The aim was to find the biaxial strain in the (0001) plane at which the strain normal to the plane of NaNbO3 (R3m) reached -1.277 %, within 0.100 %. This was answered with PW91 calculations in SIESTA 5.4.2. The set of settings was fixed in advance at -1.5, -0.75, +0.75 and +1.5 %, so runs could be made at these values only.

A first run at +0.75 % gave -0.669 %. The next setting, +1.5 %, was chosen on the side indicated by the fact that a crystal that is stretched in a plane usually gets thinner across it, as the value so far was too high. It gave -1.316 %. That met the target of -1.277 % within the tolerance, so the search stopped.